Setting the lattice parameter a of Cs2AgBiBr6 (Fm-3m) by pressure

This search uses r2SCAN+D3(BJ) in VASP 6.6.1 to find out at which pressure the lattice parameter a of Cs2AgBiBr6 (Fm-3m) comes to 10.94 Å, within 0.02 Å. For this, the options are 0, 1.5, 3 and 4.5 GPa, with nothing outside that list.

The search opens with a run at 0 GPa. The result is 11.26 Å. 1.5 GPa comes next, because the value is too high and pressure usually shortens the lattice parameters. This run gives 11.08 Å. By a linear estimate from the last two points, the target sits at about 2.7 GPa. The run at 3 GPa, the closest available, gives 10.94 Å. That is within tolerance of the target, so the search stops here after three runs.